# Screening films with (110) faces for a chosen surface energy

The task: find which of 12 films with (110) faces reaches a surface energy of 0.374 J/m², within 0.080 J/m², calculating one candidate at a time with PET-OMat-S+D3(BJ) in UPET. Earlier calculations give the mean nearest-neighbour distance of each candidate:

| candidate | crystal structure | film | mean nearest-neighbour distance (Å) |
|---|---|---|---|
| NaF(110) | rock salt | 11.3 Å | 2.28 |
| MgSiN2(110) | I-42d | 9.8 Å | 1.80 |
| ZrHfO4(110) | I4_1/a | 5.4 Å | 2.06 |
| AgGaS2(110) | I-42d | 4.1 Å | 2.28 |
| ZnTe(110) | zinc blende | 13.1 Å | 2.61 |
| ZnGeP2(110) | I-42d | 5.8 Å | 2.31 |
| ZnO(110) | zinc blende | 4.9 Å | 1.92 |
| LiPN2(110) | I-42d | 8.1 Å | 1.71 |
| CdSe(110) | zinc blende | 4.4 Å | 2.59 |
| TiO2(110) | C2/m | 3.6 Å | 1.83 |
| CdS(110) | zinc blende | 10.5 Å | 2.50 |
| In2AsP(110) | I-42d | 8.6 Å | 2.57 |

Earlier results for films with (110) faces show that those with a larger mean nearest-neighbour distance mostly have lower values of surface energy. This guides the choice. Calculated first, LiPN2(110) gives 2.392 J/m². This is more than the target, which points toward a larger mean nearest-neighbour distance. CdSe(110), with 2.59 Å, gives 0.394 J/m². This crystal is the one looked for, found after two runs.